### Screening crystals that contain palladium by net spin moment per atom

Goal: among 10 crystals that contain palladium, find one with a net spin moment per atom of 0.7 μB, within 0.1 μB. Net spin moment per atom is calculated one candidate at a time with LAK in VASP 6.6.1. These calculations start from structures relaxed with PBE.

Earlier calculations supply density of states near the Fermi level for all candidates, listed below.

| candidate | structure | DOS within 0.2 eV of the Fermi level (states/eV per atom) |
|---|---|---|
| VPd3 | I4/mmm | 0.8 |
| Fe5Pd3Pt2 | R-3m | 0.8 |
| Ni2Pd | Immm | 1.2 |
| Ni3Pd | Cu3Au type | 1.1 |
| CoPd | WC type | 0.9 |
| Fe2CoNi4Pd | C2/m | 0.4 |
| Fe3PdN | Pm-3m | 0.6 |
| Co5Pd | P-6m2 | 0.7 |
| Co2NiPd | P-6m2 | 1.0 |
| FeCoPd2 | Pmm2 | 0.6 |

Earlier results for crystals that contain palladium show that a higher density of states near the Fermi level mostly comes with a smaller net spin moment per atom. This guides the choice of candidate.

Starting with FeCoPd2, the net spin moment per atom comes out as 1.4 μB. This is too high, so a crystal with a higher density of states near the Fermi level comes next: Co2NiPd, whose density of states near the Fermi level is 1.0 states/eV per atom. It gives 1.2 μB. The result is above target, so Ni2Pd, with a higher density of states near the Fermi level of 1.2 states/eV per atom, is next. It gives 0.7 μB. That matches the target of 0.7 μB, so this crystal is the answer. Search closed after three runs.